We want to know at which biaxial strain in the (0001) plane the density of AlGa2InO6 (R3) comes to 6.00 g/cm³, give or take 0.02 g/cm³. The calculations were done with PBEsol in ABINIT. I should say that runs are possible at -2.4, -1.2, 0, +1.2 and +2.4 % and at nothing in between.

Starting at 0 %, the result was 6.19 g/cm³.

The value so far is too high. Since stretching a crystal usually lowers its density, the next setting belongs on the side that corrects this, so I tried +2.4 %, which gives 6.01 g/cm³. That meets the target within the tolerance, so there was no need to go further. In all, the search used two runs.